Calculations at the r2SCAN level in VASP are used here to find at which biaxial strain in the (001) plane the density of AuCl (I4_1/amd) equals 7.623 g/cm³, within 0.020 g/cm³. Runs are possible only at the following settings: -1.5, 0, +1.5 and +3 %.

The first run, at +1.5 %, gives 7.366 g/cm³.

At present the value is too low. Physics tells us that stretching a crystal usually lowers its density, so -1.5 % comes next. Its result is 7.633 g/cm³.

That is close enough to 7.623 g/cm³, and the search stops after two runs.